Which thickness of a film with (100) faces brings Si3GeC2 (Imm2) to the wanted surface energy?

Our target is a surface energy of 1.78 J/m² for Si3GeC2 (Imm2), within 0.01 J/m². We vary the thickness of a film with (100) faces and calculate each setting with PET-OMAD-S in UPET 0.3.1. We restrict the search to 4.8, 6.4, 8 and 9.6 Å, since the setup allows runs at these settings only.

At 9.6 Å, the first calculation yields 1.57 J/m².
Because the first run starts at the end of the available range and falls short of the target, the search continues only on the remaining side. Setting 6.4 Å follows and yields 1.67 J/m².
The direction is right and the step too small. We go on to 4.8 Å and get 1.78 J/m².
The value is close enough to 1.78 J/m², so no further runs follow.